**Search among crystals that contain sodium for a target band gap**

A crystal with a band gap of 4.7 eV, within 0.2 eV, is sought among 13 crystals that contain sodium. One candidate at a time is calculated with r2SCAN in VASP 6.6.1. The geometries used here come from an earlier relaxation with PBE. The table gives the known mean atomic mass for every candidate.

| candidate | mean atomic mass (u) |
|---|---|
| KNaPbN2 (P-4m2) | 59.46 |
| Na2TaNbS6 (Fm-3m) | 51.22 |
| NaLiNbSe2 (P3m1) | 56.16 |
| NaCl (rock salt) | 29.22 |
| Na2Li4CdCl8 (I4/mmm) | 31.32 |
| Na4SnS4 (P-42_1c) | 37.66 |
| NaTeH6O6F (R3) | 18.11 |
| NaLi2HfCuSe4 (P-42m) | 66.09 |
| NaLiCO3 (C2/m) | 14.99 |
| Na4PtO4 (I4/m) | 39.00 |
| CsNaF2 (R-3m) | 48.47 |
| NaLiNb2Se6 (R32) | 68.96 |
| KNaCl2 (R-3m) | 33.25 |

Among crystals that contain sodium, a higher mean atomic mass mostly goes with a smaller band gap. This is known from earlier results. We use it to choose the next candidate.

The search starts with NaCl, which gives 5.8 eV. This result is too high, so the next candidate should have a higher mean atomic mass. It is Na4SnS4, with a mean atomic mass of 37.66 u, and gives 2.6 eV. A straight line through the last two results puts the target at a mean atomic mass of about 32.12 u. Of the remaining candidates, Na2Li4CdCl8 comes nearest, with 31.32 u. It gives 4.8 eV. At 4.8 eV, Na2Li4CdCl8 meets the target of 4.7 eV, after three runs.